For SrCaZr2O6 (I-42m), the question is which strain along [001] under uniaxial stress brings the band gap to 3.735 eV within 0.007 eV. Calculations with PBEsol in GPAW were used to find out. Because the available runs cover just -2, -1, 0, +1 and +2 %, the question can only be answered to the resolution of these settings.

The first run, at +2 %, gives 3.704 eV. The first run used the setting at one end of the available range, and the value it gave was too low. This meant that only the settings on one side of it were left to try, so the next run used +1 %, which gave 3.732 eV. This lies close enough to the target of 3.735 eV, and the search was therefore stopped after two runs.